The exercise asked at which strain along [110] under uniaxial stress the uniaxial stress of CsKTeCl6 (F-43m) reached -0.31 GPa, within 0.02 GPa. Calculations with PBE in VASP were used to answer it. Only -2, -1, +1 and +2 % were open to calculation, so the answer had to be chosen from among these values.

A first run was made at -1 %. It gave -0.14 GPa. At this stage the value was too high. It is known that more stretching needs more tensile stress. The search therefore continued with -2 %, and the result was -0.30 GPa. With -0.30 GPa at -2 %, the target of -0.31 GPa was met after two runs.